## Tuning the volume per atom of AlGa3SbN3 (P3m1) by biaxial strain in the (0001) plane

Task: find the biaxial strain in the (0001) plane at which AlGa3SbN3 (P3m1) has a volume per atom of 15.39 Å³ (tolerance 0.04 Å³). Method: rev-vdW-DF2, in VASP 6.6.1. Given: calculations can be carried out at 0, +1, +2 and +3 % and at no intermediate or further setting.

The first run is at 0 % and gives 15.15 Å³. The value is too low. Given that stretching a crystal usually gives it more volume, the appropriate next setting is +1 %. The run with +1 % gives 15.41 Å³. The target is 15.39 Å³, and this result is within the tolerance. Total: two runs. Exact value 15.39 Å³: at about +0.92 %, by interpolation between runs.